Selecting from crystals that contain oxygen by maximum atomic spin moment

We search 14 crystals that contain oxygen for a maximum atomic spin moment of 2.30 μB. The tolerance is 0.10 μB. Candidates are calculated one after the other with AM05 in Quantum ESPRESSO 7.5. We used structures relaxed with PBEsol.

For each candidate, the density of states near the Fermi level is known from earlier calculations. The values are as follows.

```
candidate                  DOS within 0.2 eV of the Fermi level (states/eV per atom)
MgCoO2 (P4/mmm)                                                                 0.71
Fe2RuBiO6 (R3)                                                                  0.52
CaRh2O6 (P-31m)                                                                 0.90
TaCrO4 (Cmmm)                                                                   0.14
BeCo3O4 (I-42m)                                                                 0.98
LaFe3O6 (P3m1)                                                                  0.41
Ba2MnCu2Se2O2 (I4/mmm)                                                          0.35
MgCrO2 (P4/mmm)                                                                 0.61
VO2 (P4_2/mnm)                                                                  0.51
Ba2CoCu2Se2O2 (I4/mmm)                                                          0.42
VO2 (rutile)                                                                    0.54
FeSbO3 (R3c)                                                                    0.41
CrNiO3 (R3c)                                                                    0.65
SrRuO3 (cubic perovskite)                                                       0.69
```

This trend holds for crystals that contain oxygen in earlier results: a higher density of states near the Fermi level mostly means a smaller maximum atomic spin moment. It guides the next choice. For VO2 (P4_2/mnm), the first candidate, the maximum atomic spin moment is 0.78 μB. Since this is too low, a crystal with a lower density of states near the Fermi level is taken next: TaCrO4, with a density of states near the Fermi level of 0.14 states/eV per atom, which gives 2.33 μB. This is the crystal sought. In total, two runs were made.